This exercise looks for a mean nearest-neighbour distance of 1.98 Å, within 0.04 Å, among 12 crystals that contain tin. Candidates are run one after the other with rSCAN in VASP 6.6.1. The mean atomic mass of every candidate is already known and is listed below.

| candidate | structure | mean atomic mass (u) |
|---|---|---|
| GeSnPb3C3 | Pmm2 | 106.12 |
| Ru4Si3Sn | R3 | 75.91 |
| Ag3Sn | Pmmn | 110.58 |
| Sn2SeS | P4/mmm | 87.11 |
| GeSn | Imm2 | 95.67 |
| Cu3Sn | Pmmn | 77.34 |
| Fe3Sn | Fm-3m | 71.56 |
| NbSnPb2O6 | P4mm | 72.20 |
| Ge3Sn2Pb7 | P3m1 | 158.81 |
| SiSnC2 | P-4m2 | 42.70 |
| KAlSnO4 | P31c | 35.54 |
| CdSnP2 | P-4m2 | 73.27 |

The search is guided by earlier results for crystals that contain tin: where the mean atomic mass is higher, the mean nearest-neighbour distance is mostly larger too.

For GeSnPb3C3, the first candidate, the calculation gives 2.33 Å. We need a lower value and therefore a lower mean atomic mass. The next candidate, CdSnP2 (73.27 u), yields 2.54 Å. CdSnP2 does not follow the rule of thumb: its result lies further from the target. Other factors besides the mean atomic mass matter, so we continue. We need a lower value and therefore a lower mean atomic mass. The next candidate, KAlSnO4 (35.54 u), yields 1.93 Å. The last two results, joined by a straight line, point to a mean atomic mass near 38.63 u. Running SiSnC2, whose mean atomic mass of 42.70 u is the nearest among those left, gives 1.98 Å. This is the crystal the search was looking for.